I wanted to find the biaxial strain in the (010) plane at which HfTiO4 (P2_1/m) has a density of 6.885 g/cm³, give or take 0.020 g/cm³, and used PBE in VASP 6.6.1 to get there. For this I'm restricted to runs at -2.4, -1.2, 0, +1.2 and +2.4 %.

I started at 0 % and got 6.770 g/cm³.

The current value is too low. I went to −1.2 % because stretching a crystal usually lowers its density, and that run returned 6.888 g/cm³.

This is close enough to 6.885 g/cm³, so no further runs were needed.

Between the runs, an interpolation puts exactly 6.885 g/cm³ at about −1.17 %.